This section looks for a volume per atom of 10.2 Å³ among 14 crystals of space group R-3m, with a tolerance of 0.6 Å³. Calculations use PBE in VASP and are done one by one. The table below gives the known mean atomic mass for each candidate.

```
candidate,mean atomic mass (u)
ScGa4Fe3Co8,60
Fe4Ni,56
Hf2CN,96
Ca2TeSe,72
Al6As,34
Al2Ni3Cu3,53
Nd2Co17B3,60
Mg3Zn2O5,28
Nb2Ru3,98
Y4Ga5Ni9,68
V3Pd5Pb2,110
ZnGeN2,42
MgCd2Ag4Sn,100
Ga2In3N5,55
```

In earlier results for crystals of space group R-3m, mean atomic mass and volume per atom mostly rise together. We pick candidates with this in mind. Al2Ni3Cu3 is calculated first. The volume per atom is 11.9 Å³. The value is above the target, so we pick a lower mean atomic mass. ZnGeN2 has 42 u and gives 9.9 Å³. This crystal is the one that was looked for.